To find a crystal with a band gap of 0.895 eV, within 0.200 eV, among 9 crystals that contain strontium, we calculate the band gap of the candidates one by one, with PBE in GPAW 26.7.0.

From earlier calculations we already know the formation energy of every candidate. They are collected here.

```
candidate   structure  formation energy (eV/atom)
SrRuO3           C2/m                      −1.758
SrInP           P-6m2                      −0.503
BaSrSnPbO6        I-4                      −1.924
Sr3HfTi2O9      P-3m1                      −3.171
BaSrCl2F2        R-3m                      −3.032
SrZrTiPbO6      F-43m                      −2.771
Sr3In           Fm-3m                      −0.140
SrMgB8         Pmn2_1                      −0.118
Sr2HfSnO6       Fm-3m                      −2.749
```

For crystals that contain strontium, earlier results suggest that where the formation energy is higher, the band gap is mostly smaller. That points us toward the next candidate.

First we calculate Sr2HfSnO6 and obtain 3.816 eV. Since the value is too high, we pick a candidate with a higher formation energy. That is SrInP, at −0.503 eV/atom, which yields 0.000 eV. Too low. The next candidate, SrRuO3, has a lower formation energy of −1.758 eV/atom and gives 0.000 eV. The result falls short of the target. Next comes BaSrSnPbO6, with a lower formation energy of −1.924 eV/atom, and it gives 0.527 eV. Here the search comes to an end, and without a result. What the computations and the guiding rule tell us is that the formation energy of the wanted crystal lies between −2.749 eV/atom and −1.924 eV/atom. None of the candidates still untried sits in that range. For reference, the closest we got was 0.527 eV, for BaSrSnPbO6, across four runs in total.